## Which of the crystals that contain sulfur has the Debye temperature we are after?

In this example we search 11 crystals that contain sulfur for one with a Debye temperature of 371.46 K, within 9.00 K. Each candidate's Debye temperature is calculated in turn with SevenNet-0+D3(BJ) in SevenNet. The table below lists the mean atomic mass of each candidate, which is already known.

```
candidate    structure  mean atomic mass (u)
CuBSeS      I2_12_12_1                    46
Zn5SeS4           Imm2                    53
Cd4TeSeS2         P3m1                    90
ZnAl2Se2S2        Cmm2                    49
CaWS4           I4_1/a                    59
GaCuS2            Ama2                    49
Mg2HgSeS2         Imm2                    65
Bi4S4I3Cl           Pm                   115
Hf4SN4O             Cm                    82
MgCdS2             R3m                    50
LiBS2            I-42d                    20
```

In earlier results for crystals that contain sulfur, the mean atomic mass and the Debye temperature mostly move in opposite directions, with a higher mean atomic mass going with a lower Debye temperature. This tells us which candidate to pick. We start with Hf4SN4O, whose Debye temperature comes out as 185.20 K. Since the value is too low, we look for a lower mean atomic mass. LiBS2 has 20 u, and its result is 413.63 K. The result is above the target, so the next candidate should have a higher mean atomic mass. We choose ZnAl2Se2S2, with 49 u, and get 306.61 K. That is too low, so we pick a crystal with a lower mean atomic mass: CuBSeS, whose mean atomic mass is 46 u. It gives 337.08 K. It is worth pausing to see why we stop here. The guiding rule, together with what we have calculated, tells us that mean atomic mass ought to lie between 20 u and 46 u. When we check the remaining candidates, none of them does. The best result we obtained was for CuBSeS, at 337.08 K, after four runs in all.